We are looking for a crystal among 11 films with (11-20) faces whose ionisation energy is 5.43 eV, to within 0.09 eV. Each candidate is calculated with r2SCAN in VASP 6.6.1, one after the other. The table below lists the band gap of each candidate, taken from earlier calculations.

```
candidate         crystal structure    film  band gap (eV)
CdO(11-20)                 wurtzite   5.5 Å          1.128
Sn3Te2Se(11-20)               P-3m1   8.7 Å          0.840
SrCuSb(11-20)              P6_3/mmc   8.9 Å          1.053
GaHgSbTe(11-20)                 R3m  11.1 Å          0.869
KCrS2(11-20)                   R-3m   5.4 Å          0.340
Hg5Te2S3(11-20)                 R3m   8.8 Å          1.150
MgTe(11-20)                wurtzite   6.9 Å          3.284
CdSiSbN(11-20)                 P3m1   9.8 Å          0.978
Zn2BeS3(11-20)                 P3m1   5.5 Å          2.893
ZnCdSe2(11-20)                  R3m   4.1 Å          2.532
Ga4CdAs4S(11-20)                R3m   6.0 Å          0.832
```

Within films with (11-20) faces, earlier results link a larger band gap to a higher ionisation energy in most cases. This relation shapes the choice of candidates.

The search begins with SrCuSb(11-20), with an ionisation energy of 3.71 eV. The target lies higher, so we went to a crystal with a larger band gap: Zn2BeS3(11-20), at 2.893 eV, which gives 6.45 eV. Drawing a straight line through the last two results, we expect the target at a band gap of roughly 2.208 eV. ZnCdSe2(11-20), with 2.532 eV, is the nearest remaining candidate and gives 6.06 eV. Too high. We therefore moved to a smaller band gap and took Hg5Te2S3(11-20), with 1.150 eV. It yields 5.45 eV. With this value inside the tolerance, the search is complete and this crystal is the answer.